Of 15 crystals that contain indium, one was sought with a band gap of 3.24 eV, within 0.20 eV. The band gap was calculated candidate by candidate, using PBE0 in VASP 6.6.1. Before these runs, the structures had been relaxed using PBEsol.

Candidates, with their mean atomic mass already known:

| candidate | mean atomic mass (u) |
|---|---|
| VInO4 (I4_1/amd) | 38.29 |
| Sc2GaInO6 (P-3m1) | 37.04 |
| Sc2AlInO6 (Cm) | 32.77 |
| Sc2AlInO6 (R3) | 32.77 |
| Cs2InAgCl6 (Fm-3m) | 70.12 |
| GaInAsP (R3m) | 72.61 |
| Ga2In2SbP3 (Cmm2) | 72.97 |
| Ba3In2O5F2 (I4/mmm) | 63.30 |
| AlGa3In2As6 (C222) | 76.28 |
| InF3 (ReO3 type) | 42.95 |
| ScGa2InO6 (P-3m1) | 39.52 |
| ScInO3 (R32) | 41.55 |
| GaInSbAs (Pmm2) | 95.31 |
| Sc3In2N5 (I4/mmm) | 43.45 |
| AlGaIn2As4 (Pmm2) | 78.25 |

Guide for the choice: in earlier results for crystals that contain indium, those with a higher mean atomic mass mostly had a smaller band gap.

1. The search began with ScInO3. Result: 5.26 eV.
2. Too high, so a crystal with a higher mean atomic mass was taken next: Ba3In2O5F2 (mean atomic mass 63.30 u). It gave 4.12 eV.
3. The last two results, joined by a straight line, placed the target near a mean atomic mass of 80.09 u. The nearest candidate left, AlGaIn2As4 at 78.25 u, was run next and gave 1.80 eV.
4. From a straight line through the last two points, the target lay at a mean atomic mass of about 68.97 u. Cs2InAgCl6, at 70.12 u, was the closest match left, and it gave 3.01 eV.

The search ended without a match. The results so far and the rule guiding the search indicated that the wanted crystal should have a mean atomic mass between 63.30 u and 70.12 u, but none of the untried candidates fell in that range. The closest result was that of Cs2InAgCl6, at 3.01 eV.